This study addressed the biaxial strain in the (0001) plane required for a density of 11.305 g/cm³ in Hf2S (P6_3/mmc), within 0.020 g/cm³. The density was calculated with PBE using VASP. Only the settings -2.4, -1.6, -0.8 and 0 % were available for the calculations.

The starting point was 0 %, with a result of 11.063 g/cm³. It is known that stretching a crystal usually lowers its density. As the current value was too low, -0.8 % was tried next and yielded 11.179 g/cm³. A linear estimate from the last two runs placed the target near -1.67 %. The run at -1.6 %, the closest available setting, yielded 11.298 g/cm³. With this value within the tolerance, the search ended.

The runs described above were made in the order shown below.

| strain (%) | density (g/cm³) |
|---|---|
| 0 | 11.063 |
| -0.8 | 11.179 |
| -1.6 | 11.298 |